Tuning the band gap of AgGaS2 (I-42d) by biaxial strain in the (110) plane

The band gap of AgGaS2 (I-42d) is to reach 0.927 eV, within 0.006 eV, by choice of the biaxial strain in the (110) plane. Runs use PBEsol in VASP 6.6.1. Calculations can be run at -1.6, -0.8, 0, +0.8 and +1.6 % only.

The first run, at -1.6 %, gives 1.016 eV. Because the first run, at the end of the range, already came out too high, the search moves to the remaining side and continues with -0.8 %: 0.985 eV. The last two runs, joined by a straight line, put the target at about +0.70 %. The run at +0.8 %, nearest available, gives 0.923 eV. That is close enough to the target, so the search stops here.

The table below gives every run in order of execution.

```
strain (%)	band gap (eV)
-1.6	1.016
-0.8	0.985
0.8	0.923
```